Which of 10 crystals of four elements has a formation energy of -3.12 eV/atom, within 0.10 eV/atom? We calculate the formation energy one candidate at a time with MACE-MPA-0 in MACE.

Below is the volume per atom of each candidate, as obtained in earlier calculations.

| candidate | volume per atom (Å³) |
|---|---|
| Ba4Cu2S3O3 (Cm) | 22.707 |
| Hf2TiGeO8 (Pmmm) | 11.476 |
| TiTaAl4Co6 (Pmm2) | 12.384 |
| Mg3PbTe2Se2 (Cm) | 32.665 |
| Ba2RuBO6 (Fm-3m) | 11.871 |
| LiMn2InTe4 (I-42m) | 33.145 |
| YSc2Al3O9 (Cmmm) | 9.927 |
| Li2ScBiS4 (C2/m) | 20.019 |
| RbSn2P3O12 (R-3) | 14.137 |
| CoPt2RuSi8 (P4mm) | 15.220 |

Earlier results for crystals of four elements show that those with a larger volume per atom mostly have a higher formation energy. This guides the choice of candidates.

The first candidate is Li2ScBiS4, and its formation energy comes out as -1.25 eV/atom.

Too high. The next choice is YSc2Al3O9, whose volume per atom of 9.927 Å³ is smaller, and its result is -3.12 eV/atom.

With this, the crystal that was looked for is found.